## Screening crystals that contain oxygen for a target band gap

The aim is to find which of 9 crystals that contain oxygen has a band gap of 7.26 eV, to within 0.10 eV. The band gap is calculated for one candidate at a time with G0W0@PBE in VASP. The geometries come from an earlier relaxation with PBEsol.

Each candidate's mean atomic mass is available beforehand and is given in the table.

| candidate | structure | mean atomic mass (u) |
|---|---|---|
| SrCaO4 | I422 | 31.9 |
| TiSnPb2O6 | Fm-3m | 67.7 |
| HfTiPb2O6 | P4/mmm | 73.7 |
| SiGeO4 | P2_12_12 | 27.5 |
| HfTiO4 | Pc | 48.4 |
| TiSi2O6 | C2 | 22.2 |
| YScO3 | R32 | 36.4 |
| SrZrAl2O6 | P4/mmm | 32.9 |
| TiO2 | Pbcn | 26.6 |

Candidates are picked using a trend seen in earlier results for crystals that contain oxygen, where a higher mean atomic mass mostly goes with a smaller band gap.

First, YScO3 is calculated: 6.41 eV.

This is too low, so a crystal with a lower mean atomic mass is tried next: TiO2, whose mean atomic mass is 26.6 u. It gives 4.07 eV.

Contrary to the rule of thumb, TiO2 takes the value further from the target. Evidently the mean atomic mass is not the only factor. As the result is too low, the search moves to a lower mean atomic mass, choosing TiSi2O6 (22.2 u). This gives 7.22 eV.

This crystal is therefore the one that was looked for, and no further candidates need checking.